The question here is which of 11 crystals of space group Pm has a bulk modulus of 162.47 GPa, within 6.00 GPa. The bulk modulus was calculated with SevenNet-l3i5 in SevenNet 0.13.0, for one candidate at a time. Earlier calculations give the volume per atom of every candidate. These values are collected in the table below.

```
candidate     volume per atom (Å³)
ZrHf2Ti3H6                    11.5
CoNiPt2Ge4                    15.1
Fe2Te3S                       19.6
Hf4Cr2C3N3                    11.4
Pd2PtRuSi4                    14.8
Ni5Pt3Si5Ge3                  13.9
Mg3CdHg2Te6                   35.8
Li2Zn2GaSb                    18.6
Zn2Pb2Se3S                    27.3
Be2Si2As3P                    18.8
Co3NiCu4                      11.3
```

In earlier results for crystals of space group Pm, the volume per atom and the bulk modulus mostly move in opposite directions, so that a larger volume per atom goes with a lower bulk modulus. We use this to pick candidates.

Starting with Hf4Cr2C3N3, we obtain a bulk modulus of 202.19 GPa. The value lies above the target. A crystal with a larger volume per atom is therefore next: CoNiPt2Ge4, whose volume per atom is 15.1 Å³. It gives 144.69 GPa. A straight line through the last two results puts the target at a volume per atom of about 14.0 Å³. Of the candidates left, Ni5Pt3Si5Ge3 comes nearest (13.9 Å³), and it gives 158.91 GPa. The target of 162.47 GPa is met by Ni5Pt3Si5Ge3, with 158.91 GPa. The search needed three runs.